The question is simple to state: what strain along [0001] under uniaxial stress gives LiGa2AgO4 (P3m1) a uniaxial stress of 2.645 GPa, to within 0.300 GPa? Calculations with PBEsol in VASP 6.6.1 provide the answer. For this question, I am limited to -2.4, -1.2, +1.2 and +2.4 %.

I begin at +1.2 %, which gives 1.437 GPa. My result is too low at this point. Since more stretching needs more tensile stress, the next setting should be +2.4 %. It gives 2.792 GPa. This is within the tolerance, so the search ends here.